The question here is at which biaxial strain in the (001) plane the band gap of SiC (zinc blende) reaches 2.015 eV, within 0.020 eV. We answer it with HSE06@PBE calculations in GPAW. Before these calculations, all structures had been relaxed with PBEsol. Runs can be done at -3.6, -2.4, -1.2 and 0 %, but not at any setting in between or beyond.

At 0 %, the first result is 2.257 eV.

The first run used the setting at one end of the range, and its value came out too high. That leaves only settings on one side, so the next run uses -2.4 %. It gives 2.021 eV.

With 2.021 eV at -2.4 %, the target of 2.015 eV is met after two runs.